The task is to find, among 10 crystals that contain niobium, a crystal with a volume per atom of 11.5 Å³, to within 0.2 Å³. Each candidate is calculated separately with PBEsol in VASP.

For guidance we use the mean atomic mass, which is known for all candidates:

| candidate | mean atomic mass (u) |
|---|---|
| ScNbGa4 (F222) | 69.46 |
| Ti6TaNbSi8 (Pmm2) | 49.11 |
| NbSi2BiO8 (I-4m2) | 40.50 |
| ZrNbPb2O6 (Fm-3m) | 69.45 |
| Nb2V2CN3 (Imm2) | 42.72 |
| TaNb2P3 (Fdd2) | 76.61 |
| NbRuBr2N2 (P-6m2) | 63.63 |
| TaNbO4 (Pmmm) | 56.31 |
| CaNbNO2 (P4mm) | 35.80 |
| Nb2Re (Fmmm) | 124.01 |

Within crystals that contain niobium, earlier results show that the volume per atom is mostly larger when the mean atomic mass is higher. Candidates are chosen with this in mind.

Starting with NbRuBr2N2, we get 17.1 Å³. The result exceeds the target. We pick a crystal with a lower mean atomic mass, NbSi2BiO8 at 40.50 u, and obtain 11.5 Å³. This crystal meets the target of 11.5 Å³, and the search stops here.